Target effective electron mass for ZrTi3O8 (Cm): search over biaxial strain in the (010) plane

This search targets an effective electron mass of 0.81 mₑ, within 0.01 mₑ, for ZrTi3O8 (Cm), varying the biaxial strain in the (010) plane. All runs use PBEsol in Quantum ESPRESSO. Runs can be performed at -3, -1.5, 0, +1.5 and +3 %, and at no other setting.

A first calculation at +1.5 % gives 0.72 mₑ.

The result falls short of the target. To establish the direction, a second run is made at +3 %. It gives 0.81 mₑ. This lies within the tolerance of the target value, and the search ends here.